## Pressure needed to reach a target density for TaNbO4 (Cmmm)

Sought here is the pressure that gives TaNbO4 (Cmmm) a density of 7.935 g/cm³ within 0.020 g/cm³. The values come from PBE in GPAW. Runs are possible only at 0, 4, 8 and 12 GPa.

With 12 GPa as the starting point, the value is 8.169 g/cm³.
Next is 8 GPa, chosen because pressure raises the density and the value so far is too high. It gives 8.056 g/cm³.
From the last two results, a straight line suggests roughly 3.7 GPa. The nearest choice is 4 GPa, which gives 7.937 g/cm³.
The target of 7.935 g/cm³ is met within the tolerance, and the search is complete after three runs.

All runs described above are listed below in the order in which they were made.

```
pressure (GPa)  density (g/cm³)
12                        8.169
8                         8.056
4                         7.937
```